**Matching a target Debye temperature within a set of crystals of three elements**

We search 12 crystals of three elements for a crystal with a Debye temperature of 175 K, accepting deviations up to 20 K. Each candidate is calculated separately with PET-OMat-S in UPET.

Values of the volume per atom from earlier calculations are available for all candidates and are listed below.

```
candidate,volume per atom (Å³)
TaVW2 (P2/m),15.98
Cd2TeS (R3m),31.04
AlCu2Ag (P2/m),14.14
Si2GeSn5 (I-42m),30.55
CdNi4Ge (P-6m2),12.86
Al7As5P2 (R3m),22.75
Co3RuSi8 (Pm-3m),13.59
Nb4CN3 (P3m1),11.34
TiMoN (I4_1md),12.37
InAuSn2 (P-3m1),28.51
AlIn5P6 (Pmm2),25.37
Zr2HfN3 (P6_3/mmc),12.01
```

Among crystals of three elements, a larger volume per atom has in earlier results mostly gone together with a lower Debye temperature. The search uses this to decide which candidate to try.

The search starts with AlIn5P6, whose Debye temperature is calculated to be 315 K.

The result is above the target, so we continue with Cd2TeS, a candidate with a larger volume per atom (31.04 Å³), and obtain 165 K.

That agrees with the target of 175 K closely enough, so this is the crystal in question, and the search stops.